**Which of the single layers has the wanted electron affinity**

Sought is a crystal among 13 single layers whose electron affinity lies within 0.1 eV of 4.0 eV. Calculations use WC in GPAW 26.7.0, one candidate after another. All structures come from an earlier relaxation with r2SCAN, a different method.

Given data: the band gap of every candidate, taken from earlier calculations.

<table>
<tr><th>candidate</th><th>band gap (eV)</th></tr>
<tr><td>Sb2Te3</td><td>0.646</td></tr>
<tr><td>HfSn3Se2S6</td><td>0.455</td></tr>
<tr><td>Sc2Pb2S5</td><td>0.581</td></tr>
<tr><td>ZrHfO4</td><td>4.290</td></tr>
<tr><td>Bi2Se3</td><td>1.045</td></tr>
<tr><td>Sc2Sn2S5</td><td>0.200</td></tr>
<tr><td>GeAs</td><td>1.553</td></tr>
<tr><td>SiAs</td><td>1.815</td></tr>
<tr><td>W2MoTe4Se2</td><td>1.126</td></tr>
<tr><td>Sb2Se3</td><td>0.743</td></tr>
<tr><td>AlSe</td><td>1.986</td></tr>
<tr><td>Sc2Ge2S5</td><td>0.946</td></tr>
<tr><td>ZrSn2Se6</td><td>0.276</td></tr>
</table>

Guide for the choice: in earlier results for single layers, the electron affinity is mostly smaller where the band gap is larger.

Starting with Sc2Ge2S5, the result is 5.1 eV. Since the value is too high, the search moves to a larger band gap. The choice is SiAs (1.815 eV), which gives 3.5 eV. Next comes GeAs, whose band gap of 1.553 eV is nearest to 1.543 eV, where a straight line through the last two results reaches the target. It gives 3.6 eV. Below the target: a smaller band gap is needed, and Bi2Se3, at 1.045 eV, gives 4.6 eV. Drawing a straight line through the last two results gives a band gap of about 1.350 eV for the target. Next, then, is W2MoTe4Se2 (1.126 eV), with 3.8 eV. Result: no crystal found. From the results so far and the rule that guided the search, the wanted crystal should have a band gap between 1.045 eV and 1.126 eV, yet none of the untried candidates falls in that range. The closest result was that of W2MoTe4Se2, with 3.8 eV.